Finding the pressure that gives LaNbO4 (I4_1/a) a desired lattice parameter a

To find out which pressure gives LaNbO4 (I4_1/a) a lattice parameter a of 5.3618 Å, within 0.0050 Å, we carry out a series of r2SCAN+D3(BJ)-ATM calculations in the unnamed plane-wave code. Calculations are available only at the following settings: 0, 3, 6 and 9 GPa.

Starting at 0 GPa, the result is 5.3958 Å.
The value so far is too high. Since pressure usually shortens the lattice parameters, the next setting to try is 3 GPa, which gives 5.3619 Å.
Since this agrees with 5.3618 Å within the tolerance, the search is complete after two runs.